For Sr2NiMoO6 (Fm-3m), the biaxial strain in the (001) plane is varied until the in-plane stress comes to -5.1 GPa, within 0.5 GPa. The calculations use PET-OMat-S in UPET. Calculations are limited to -2, -1, +1 and +2 %.

Run 1, at +2 %: 4.4 GPa. The result so far is too high, and more stretching needs more tensile stress. This points to +1 %. Result: 2.3 GPa. A straight line through the last two runs reaches the target at about -2.5 %. The nearest available setting is -2 %, which gives -5.4 GPa. That meets the target of -5.1 GPa. Search complete.

All runs described above are listed below in the order in which they were made.

<table>
<tr><th>strain (%)</th><th>in-plane stress (GPa)</th></tr>
<tr><td>2</td><td>4.4</td></tr>
<tr><td>1</td><td>2.3</td></tr>
<tr><td>-2</td><td>-5.4</td></tr>
</table>